Finding the biaxial strain in the (111) plane at which CdTe (rock salt) reaches a chosen in-plane stress

For CdTe (rock salt), the question is what biaxial strain in the (111) plane gives an in-plane stress of 1.3 GPa, within 0.1 GPa. Runs at different settings were calculated in UPET 0.3.1 with PET-MAD-S 1.6. Calculations can only be carried out at the following settings: -1.5, -0.75, +0.75 and +1.5 %.

At +0.75 %, the first calculation gives 0.7 GPa. Because more stretching needs more tensile stress, and the value at this point is too low, it makes sense to move to +1.5 %. This run gave 1.3 GPa. This meets the target of 1.3 GPa within the tolerance, and the search ends.